Our goal here: a film height of 3.24 Å for HgSiSeC (single layer), within 0.01 Å, by choosing the right biaxial strain in its plane. All runs are done with PBE in CP2K 2026.2. The settings we are able to run are 0, +1.5, +3 and +6 %, and no others.

Our starting point is 0 %, with a result of 3.31 Å. The first run, at the outermost setting, gave a value that is too high. With that, the search can only move in one direction. Next comes +3 %, with a result of 3.23 Å. That falls within the tolerance, so the search is finished. Between the runs, an interpolation puts exactly 3.24 Å at roughly +2.62 %.